### Data for TaC (rock salt): longitudinal speed of sound against share of Ta replaced by Ti

At which share of Ta replaced by Ti does the longitudinal speed of sound of TaC (rock salt) reach 9.95 km/s, within 0.20 km/s? This is determined by calculations with PET-OMAD-S in UPET. No settings other than 0, 25, 50, 75 and 100 % were considered in the calculations.

The value obtained in the first run, at 25 %, is 6.42 km/s. This is too low, and the direction cannot be told from one run, so a second run is made at 75 %, giving 8.03 km/s. The last step went the right way but not far enough, so 100 %, further on, is taken next. It gives 9.84 km/s. This value lies within the tolerance, so the search was concluded after three runs.